Searching among crystals of four elements for a target density

The task is to find, among 8 crystals of four elements, one whose density is 4.676 g/cm³ to within 0.090 g/cm³. Each candidate is calculated in turn with PBE+D3 in SIESTA 5.4.2.

We do know one thing in advance: the mean atomic mass of each candidate, listed below.

<table>
<tr><th>candidate</th><th>structure</th><th>mean atomic mass (u)</th></tr>
<tr><td>ZnCdSeS</td><td>P3m1</td><td>72.21</td></tr>
<tr><td>ZnGeAsP</td><td>I2_12_12_1</td><td>60.98</td></tr>
<tr><td>BiSbTe2Se</td><td>P2/m</td><td>132.98</td></tr>
<tr><td>BaCaMg4P4</td><td>P2/m</td><td>39.85</td></tr>
<tr><td>Bi2IBrO2</td><td>P4mm</td><td>109.46</td></tr>
<tr><td>AlGa4As4P</td><td>I-4m2</td><td>63.65</td></tr>
<tr><td>SiGe2SnO8</td><td>P2</td><td>35.00</td></tr>
<tr><td>Li2Ag2TeSe</td><td>P4mm</td><td>72.70</td></tr>
</table>

For crystals of four elements, earlier results give a useful rule: the mean atomic mass and the density mostly rise together, so a higher mean atomic mass points to a higher density. We let this guide the search. The search starts at ZnCdSeS, and the density we obtain is 5.083 g/cm³. The result is above the target, so the next candidate should have a lower mean atomic mass. We take AlGa4As4P, whose mean atomic mass is 63.65 u, and get 4.598 g/cm³. So this crystal fits the target within the tolerance, and we stop here.